We search 13 crystals that contain calcium for a maximum zone-centre phonon frequency without LO shift of 448 cm⁻¹ within 10 cm⁻¹, running PBEsol in Quantum ESPRESSO 7.5 on one candidate after another. We already know the bulk modulus of each candidate from earlier calculations, listed here.

```
candidate           bulk modulus (GPa)
CaCuSe2 (P4/mmm)                 57.78
Ca2MgSbN (P4/mmm)                67.59
CaSe (rock salt)                 53.07
Sr2CaTe3 (P-3m1)                 37.33
CaCu2SnSe4 (I-42m)               54.95
CaSi (Cmcm)                      56.93
CaTeO4 (I4_1/a)                  85.07
CaMgO2 (R-3m)                   131.93
SrCa2N2 (P-3m1)                  69.19
SrCaPCl (P4/mmm)                 43.61
CaFe2As2 (I4/mmm)               105.20
NaCaP (P-62m)                    45.50
Ca2BrN (R-3m)                    60.93
```

Among crystals that contain calcium, those with a higher bulk modulus mostly have a higher maximum zone-centre phonon frequency without LO shift, according to earlier results. We use this to choose the next candidate.

First, CaSi yields 383 cm⁻¹. The value undershoots, so we select Ca2MgSbN, whose bulk modulus of 67.59 GPa is higher. This gives 448 cm⁻¹. That value meets the target, which identifies this crystal and ends the search.